The goal is a surface energy of 2.560 J/m² for VSi2 (P6_222), give or take 0.005 J/m². The question is what thickness of a film with (0001) faces gets there. We use LDA calculations in CP2K to find out. Runs were possible at a fixed set of settings only. These were 4.2, 6.3, 8.4 and 10.5 Å.

At 4.2 Å, the calculation gives 2.461 J/m². The search began at an extreme setting. The result came out too low. Only settings on one side can raise it, so 6.3 Å is next. The new value is 2.541 J/m². Right direction, too small a step. At 8.4 Å, further on, the result is 2.545 J/m². The change helped but fell short. A run further along, at 10.5 Å, gives 2.557 J/m². The value is within the tolerance. No further runs are needed.